**On the strain along [1-100] under uniaxial stress required for a given mean nearest-neighbour distance of SiC (R3m)**

To find the strain along [1-100] under uniaxial stress at which SiC (R3m) has a mean nearest-neighbour distance of 1.874 Å (within 0.001 Å), I ran a series of PET-OMat-S calculations in UPET 0.3.1. Runs are possible at -3, -2, -1 and 0 % and at no other settings.

At 0 %, the calculation gives 1.894 Å. At this point the result is too high. It is known that stretching a crystal usually moves its atoms apart, so the search moves to -1 %. This gives 1.884 Å.

A straight line through the last two runs reaches the target at about -2.0 %. The nearest available setting is -2 %, which gave 1.874 Å. With the result inside the tolerance, the search stops at this point.

The table that follows lists each of the runs described above, in the order in which they were carried out.

| strain (%) | mean nearest-neighbour distance (Å) |
|---|---|
| 0 | 1.894 |
| -1 | 1.884 |
| -2 | 1.874 |